The aim is a minimum direct gap of 1.3 eV for GaSe (P6_3/mmc), within 0.1 eV, and the biaxial strain in the (0001) plane needed for it is determined by calculation (PBEsol+D3(BJ), VASP). Prior to these calculations, all structures were relaxed with PBE+D3(BJ). Only the settings -2.4, -1.2, 0, +1.2 and +2.4 % are available for the runs.

A first run was made at 0 %, giving 0.7 eV.

A second run at +2.4 % was needed, because the value was too low and one run alone gives no direction. It yielded 0.2 eV.

A linear estimate from the last two runs places the target near -2.9 %. The closest available setting is -2.4 %, where 1.3 eV was obtained.

The value is accepted, since it falls within the tolerance of the target. The search ends after three runs.

All runs described above are listed below in the order in which they were carried out.

| strain (%) | minimum direct gap (eV) |
|---|---|
| 0 | 0.7 |
| 2.4 | 0.2 |
| -2.4 | 1.3 |